Crystals of space group Pmm2 that contain arsenic: finding a match for a target density

Out of 11 crystals of space group Pmm2 that contain arsenic, which one has a density of 5.90 g/cm³, within 0.10 g/cm³? We calculate density one candidate at a time with PET-OMAD-S in UPET.

Here's the mean atomic mass of each candidate, which we already know:

```
candidate,mean atomic mass (u)
GaIn3As2P2,78
Ga3AlAs4,67
CaMgAsBr,55
AlInSbAs,85
AlGaBiAs,95
AlGaAsN,46
Al7GaAs4P4,43
Al4SbAs2N,49
TaWMo2As4,107
GaIn7As8,92
Ca2Li2SbAs,48
```

In crystals of space group Pmm2 that contain arsenic, the trend from earlier results is that the density is mostly higher where the mean atomic mass is higher. We'll let that guide the choice.

We start with AlGaAsN, and its density comes out at 4.80 g/cm³.

This is too low. A crystal with a higher mean atomic mass is next. This is CaMgAsBr, with a mean atomic mass of 55 u. It gives 2.87 g/cm³.

So CaMgAsBr took us further from the target, even though mean atomic mass said otherwise. Mean atomic mass is only a rough guide, and the search continues. Since the result is below the target, we pick AlInSbAs with its higher mean atomic mass of 85 u. That gives 4.94 g/cm³.

A linear estimate from the last two runs points to a mean atomic mass of around 99 u. So next is AlGaBiAs, at 95 u, and the result is 5.84 g/cm³.

That's on target: AlGaBiAs gives 5.84 g/cm³, and it took four runs in total.